For Li2NbBiO6 (R-3), the biaxial strain in the (0001) plane required to bring the mean nearest-neighbour distance to 1.9920 Å, within 0.0010 Å, was established by a series of PBE calculations with VASP 6.6.1. The search is limited to the values -1, -0.5, 0, +0.5 and +1 %, at which calculations can be performed.

A value of 1.9880 Å resulted from the initial run at 0 %. The value obtained so far was too low. Since stretching a crystal usually moves its atoms apart, the search moved to +1 %, which gave 2.0022 Å.

A linear estimate based on the last two results places the target near +0.28 %. The closest available setting is +0.5 %, at which 1.9950 Å was obtained. The search ends without a suitable setting. The target of 1.9920 Å lies between the results for the neighbouring settings 0 % and +0.5 %, but neither of them is within the tolerance. The closest result, 1.9950 Å, is obtained with +0.5 %. Linear interpolation between the two results places the target at approximately +0.29 %.